Task: find which of 11 point defects in crystals that contain zirconium has a substitution energy of 2.43 eV, within 0.09 eV. Substitution energy is calculated one candidate at a time with rVV10 in the unnamed code.

For each candidate, the change in volume per atom is available from earlier calculations. The values are as follows.

| candidate | crystal structure | defect | change in volume (%) |
|---|---|---|---|
| Zr3PtTe4S4 | Pm | As-doped, cell of 24 atoms | 0.086 |
| Zr3TiTe7Se | P3m1 | P-doped, cell of 36 atoms | -0.935 |
| ZrTiS4 | P-3m1 | Nb-doped, cell of 24 atoms | -2.163 |
| ZrHf3S8 | P-3m1 | Y-doped, cell of 36 atoms | 0.497 |
| ZrWTe2S2 | P-6m2 | Sb-doped, cell of 24 atoms | -0.564 |
| ZrTiSe4 | P2/m | As-doped, cell of 24 atoms | -0.895 |
| ZrSnTe4 | P-3m1 | Bi-doped, cell of 24 atoms | 1.034 |
| ZrI2Cl2 | P2/c | Se-doped, cell of 30 atoms | -0.250 |
| ZrMo3Te8 | Pm | Br-doped, cell of 24 atoms | 0.560 |
| ZrS2 | CdI2 type | Ag-doped, cell of 27 atoms | -1.296 |
| ZrHfTiS6 | P3m1 | P-doped, cell of 36 atoms | -0.822 |

In earlier results for point defects in crystals that contain zirconium, the change in volume per atom and the substitution energy mostly move in opposite directions. A candidate with a larger change in volume per atom is therefore expected to have a lower substitution energy.

The first candidate is As-doped Zr3PtTe4S4, with a substitution energy of 1.75 eV.

The result is below target. Next is Se-doped ZrI2Cl2, with a smaller change in volume per atom of -0.250 %, giving 2.41 eV.

With this result inside the tolerance, this crystal is the answer. The search ends.